Our target is a shear modulus of 24.61 GPa, within 1.00 GPa, among 15 crystals of space group Pm. Candidates are calculated one at a time with PBEsol in VASP 6.6.1.

Earlier calculations give the volume per atom for every candidate, as summarised in the following table.

```
candidate,volume per atom (Å³)
Zn2Cd2Se3S,24.4
ZnCd2HgSe3S,26.0
Y2Ti4AgAuO12,11.5
In3SbAsP,29.2
Al4AsP3,21.0
Sr3CaBr2N2,22.9
Ca2BrCl3,28.5
Ba2SeSO6,16.5
Ga4Sb2AsP,24.7
Al4SeS3,23.5
Mg3CdTe4,33.6
Hf5GeN8,15.0
Al3InAs4,24.1
Al4As3P,22.3
MgScGaSnN4,13.3
```

We are guided by earlier results for crystals of space group Pm, in which a larger volume per atom mostly came with a lower shear modulus.

For Al4As3P, the first candidate, we obtain 39.41 GPa. Being above the target, this calls for a candidate with a larger volume per atom. In3SbAsP, at 29.2 Å³, gives 25.20 GPa. This meets the target of 24.61 GPa within the tolerance, so the search ends with this crystal.